Selection from crystals that contain indium by effective hole mass

Which of 13 crystals that contain indium has an effective hole mass of 2.1 mₑ, within 0.1 mₑ? The effective hole mass is calculated with PBE in CP2K, one candidate at a time. The band gap of each candidate is known from earlier calculations and is listed below.

| candidate | structure | band gap (eV) |
|---|---|---|
| Sc3InN4 | R-3m | 0.7 |
| AlInP2 | P3m1 | 1.4 |
| Al2InSbP2 | I-4m2 | 0.8 |
| AlGa3InN5 | Imm2 | 1.1 |
| AlIn3As2P2 | Amm2 | 0.4 |
| Sc5InN6 | P2/m | 0.5 |
| ScGa3In4N8 | Pm | 0.4 |
| K6InAuS4 | R-3 | 0.9 |
| Al2In3As4P | Cm | 0.5 |
| Zn3AlInO6 | R3m | 1.3 |
| ScInCu2W4O16 | C2 | 0.8 |
| InAlN2 | Pmn2_1 | 1.0 |
| ScGa2InO6 | P-3m1 | 1.8 |

As a guide, earlier data on crystals that contain indium show that the effective hole mass is mostly larger for those whose band gap is larger.

For Al2InSbP2, the first candidate, the effective hole mass comes out as 0.2 mₑ.

The value lies below the target, so ScGa2InO6, whose band gap is larger at 1.8 eV, is calculated next. It gives 2.2 mₑ.

This crystal therefore meets the criterion, and the search stops after two runs.